# Tuning the volume per atom of Cu3AsP (Pmm2) through the share of Cu replaced by Pd

Calculations with PBEsol in VASP 6.6.1 are used to find the share of Cu replaced by Pd at which Cu3AsP (Pmm2) has a volume per atom of 16.08 Å³, to within 0.10 Å³. The choice is limited to 0, 16.7, 66.7, 83.3 and 100 %, because runs were possible only at these settings.

The first run, at 100 %, gives 17.68 Å³. With the first run at the limit of the range and its value too high, only the settings on the far side were left to try. 83.3 % came next and gave 17.41 Å³. The last two runs give a linear estimate of about 1 %. The nearest setting to this is 0 %, where the result is 15.77 Å³. A linear estimate based on the last two runs points to about 16 %. We therefore run at 16.7 %, the closest available setting, and obtain 16.14 Å³. This meets the target within the tolerance, which ended the search.